### Finding a crystal among crystals of space group R-3m that has the wanted transverse speed of sound

The aim is to find, among 11 crystals of space group R-3m, one with a transverse speed of sound of 5.26 km/s, within 0.10 km/s. We calculate the transverse speed of sound for one candidate at a time with PBEsol in Quantum ESPRESSO 7.5. Here is the mean atomic mass of every candidate, known beforehand:

\begin{tabular}{lr}
\hline
candidate & mean atomic mass (u) \\
\hline
KYS2 & 48 \\
KYSe2 & 71 \\
KYO2 & 40 \\
K4CdSb2 & 73 \\
Nb2MoB6 & 39 \\
RbScSe2 & 72 \\
Ba2NCl & 81 \\
NaTlO2 & 65 \\
TaAlC2 & 58 \\
TaV2B6 & 39 \\
SrHfN2 & 74 \\
\hline
\end{tabular}

The choice is guided by earlier results for crystals of space group R-3m, where the transverse speed of sound is mostly lower when the mean atomic mass is higher.

The first candidate is K4CdSb2, with a transverse speed of sound of 1.48 km/s. Since that is too low, we pick Nb2MoB6, whose mean atomic mass is lower at 39 u. Its result is 5.25 km/s. That matches the target of 5.26 km/s, so the search ends here.